## Finding the share of Al replaced by Ga that gives AlAs (rock salt) a chosen lattice parameter a

The question is which share of Al replaced by Ga gives AlAs (rock salt) a lattice parameter a of 5.280 Å, with a tolerance of 0.003 Å. Runs with PBEsol in GPAW settle it. The setting must come from the list 0, 25, 50, 75 and 100 %, as these are the only values at which a run is possible.

A first calculation at 25 % returns 5.274 Å. Too low a value and only one run leave the direction open. A second calculation at 0 % returns 5.257 Å. The last run lies further from the target than the one before, so we cross to 50 %. It returns 5.288 Å. No available setting meets the target of 5.280 Å. It lies between the results for the neighbouring settings 25 % and 50 %, but both miss the tolerance. The search reports 25 % as the closest, with 5.274 Å, and a linear interpolation places the target at about 36 %.